For WMo3S8 (Imm2), the biaxial strain in the (010) plane giving an effective hole mass of 0.75 mₑ, within 0.01 mₑ, is located through PBE+D3(BJ) calculations in VASP. Permitted settings for the runs are -1.2, 0, +1.2 and +2.4 %. Intermediate values are not available.

Starting at +2.4 % gives 0.61 mₑ. The opening run at the end of the available range fell short of the target. With one side excluded, +1.2 % is tried next. It gives 0.65 mₑ.

A straight line through the last two runs reaches the target near -1.8 %. The nearest available setting, -1.2 %, gives 0.75 mₑ. The target is met within the tolerance, which ends the search.